### Choice of share of P replaced by As for a target band gap in AlP (wurtzite)

The question is which share of P replaced by As gives AlP (wurtzite) a band gap of 2.157 eV, allowing a deviation of 0.007 eV. I answer it with the unnamed code, at the r2SCAN+D3(BJ)-ATM level. The available settings are limited to 0, 33.3, 66.7, 83.3 and 100 %. No other settings can be run.

I start at 66.7 % and obtain 2.172 eV.
That is too high, and one run does not show which way to go, so I make a second run at 0 %. It gives 2.292 eV.
I reverse direction and try 83.3 %, as the last step went the wrong way. It yields 2.137 eV.
No available setting meets the target. The neighbouring settings 66.7 % and 83.3 % give results on either side of 2.157 eV, and neither is close enough. I report 66.7 % as the closest, with 2.172 eV, and estimate by linear interpolation that the target would be reached at about 74 %.